We want to find the pressure at which HfO2 (rutile) has a volume per atom of 12.08 Å³, give or take 0.03 Å³. To get there, we run PBE in VASP. We can only run it at 0, 3, 6 and 12 GPa, so those are the settings to pick from.

Our first run is at 0 GPa, and it comes out at 12.69 Å³. The value so far is too high, and we know that pressure lowers the volume per atom. That points us to 3 GPa, which gives 12.52 Å³. A linear estimate based on the last two runs says about 10.8 GPa. The nearest setting we have is 12 GPa, giving 12.06 Å³. That's within the tolerance of the target, so we can stop here.